Which of 11 films that contain bismuth has an ionisation energy of 4.425 eV, within 0.100 eV? The ionisation energy is calculated with PBE in VASP 6.6.1, one candidate at a time. From earlier calculations, the band gap is already known for each candidate:

| candidate | crystal structure | film | band gap (eV) |
|---|---|---|---|
| InBi(110) | zinc blende | 4.8 Å | 0.732 |
| Al2BiAs(11-20) | R3m | 4.3 Å | 1.560 |
| TaBiO4(110) | I4_1/amd | 8.0 Å | 3.005 |
| Bi2TeO2(101) | I4/mmm | 7.7 Å | 0.927 |
| Li3YBi2(10-10) | P-3m1 | 8.1 Å | 0.238 |
| GaBiO3(001) | C2/m | 13.8 Å | 1.921 |
| BiSb(010) | P2_1/m | 11.2 Å | 0.157 |
| SrAuBi(11-20) | P6_3/mmc | 9.8 Å | 0.323 |
| CuBiSCl2(100) | Cmcm | 4.0 Å | 1.606 |
| AlGaBiAs(11-20) | R3m | 8.6 Å | 0.612 |
| Sr3Ca6BiSb2P3(110) | – | 9 Å, Sb at the surface | 0.327 |

Earlier results for films that contain bismuth show that those with a larger band gap mostly have a higher ionisation energy, and this guides the choice.

We start with CuBiSCl2(100). Its ionisation energy comes out as 6.039 eV. With the value above the target, Sr3Ca6BiSb2P3(110) is chosen for its smaller band gap of 0.327 eV. It yields 3.553 eV. Taking a straight line through the last two points, the target falls at a band gap of about 0.776 eV. Nearest among the rest is InBi(110) at 0.732 eV, giving 4.406 eV. That is within the tolerance, so this crystal is the answer, found after three runs.